The aim was to find the thickness of a film with (111) faces at which the density of states near the Fermi level of Pt (fcc) reached 2.08 states/eV per atom, within 0.02 states/eV per atom. This was determined by calculations with PBE in GPAW 26.7.0. The runs were restricted to the following settings: 6.9, 11.5, 16 and 20.6 Å.

The search began at 6.9 Å, where the calculation gave 2.26 states/eV per atom. The value from the first run was too high, and that run had already used a setting at the limit of the range. This left settings on one side only. The run with 16 Å gave 1.98 states/eV per atom. The runs at 6.9 Å and 16 Å enclosed the target. A run at 11.5 Å, lying between them, gave 2.09 states/eV per atom. The result lay within the tolerance around the target of 2.08 states/eV per atom, so no further run was made.